We sought the pressure at which the lattice parameter a of PbAs2S4 (Pnma) reaches 9.09 Å, within 0.05 Å, using PET-OMat-S calculations in UPET 0.3.1. Within this study, runs can be made at 0, 2, 4 and 8 GPa and at no other setting.

Starting from 0 GPa, we obtain 9.52 Å. At this stage the result was too high. It is known that pressure usually shortens the lattice parameters, so 4 GPa was chosen next, giving 8.87 Å.

Linear estimation from the last two results places the target near 2.6 GPa, so we ran 2 GPa, which yields 9.11 Å. This lies within the tolerance, and the search for 9.09 Å ended after three runs.